## Finding a match for a specified band gap among crystals of space group R3m

To find a crystal among 12 crystals of space group R3m whose band gap equals 0.946 eV within 0.070 eV, we calculated the band gap candidate by candidate using HSE03 in the unnamed plane-wave code. All calculations were performed on structures that had previously been relaxed with PBE.

As a guide to the search, the table below lists the mean atomic mass of each candidate, which is already known.

| candidate | mean atomic mass (u) |
|---|---|
| Al2In3P5 | 55.33 |
| ZnGaTlO4 | 57.64 |
| Ga5As2P3 | 59.14 |
| Al2SbAs | 62.66 |
| Al2In3As5 | 77.30 |
| In2AsP | 83.88 |
| Al2In3N5 | 46.85 |
| Sc3AlInN5 | 34.67 |
| In2SbP | 95.59 |
| BaTiO3 | 46.64 |
| In2PN | 68.66 |
| In2SbAs | 106.58 |

Earlier results for crystals of space group R3m show that those with a higher mean atomic mass mostly have a smaller band gap, and this trend guided the choice among the candidates. We began with Al2In3P5, for which the calculation yields 1.822 eV. The value exceeds the target, and we therefore selected In2PN, whose mean atomic mass of 68.66 u is higher. Its calculation gives 0.000 eV. A straight line through the last two results puts the target at a mean atomic mass of about 61.74 u. Of the candidates left, Al2SbAs comes nearest, with 62.66 u. It gives 0.907 eV. This candidate is accordingly the crystal in question, which brought the search to an end.